## WMoAs2P2 (Cm): finding the strain along [001] under uniaxial stress that gives the wanted mean nearest-neighbour distance

At what strain along [001] under uniaxial stress does the mean nearest-neighbour distance of WMoAs2P2 (Cm) reach 2.3505 Å, within 0.0007 Å? We answer this with PBEsol calculations in GPAW. Pick from -1, 0, +1 and +2 %. Those are the only settings we can run.

Our first setting is +1 %. It gives 2.3596 Å. The last value was too high. Since stretching a crystal usually moves its atoms apart, the right move is toward 0 %. The result there is 2.3554 Å.

From the last two runs, a linear estimate puts the target at about -1.2 %. We take -1 %, the closest available. It gives 2.3508 Å. The search ends here, after three runs, since this result meets the target within the tolerance.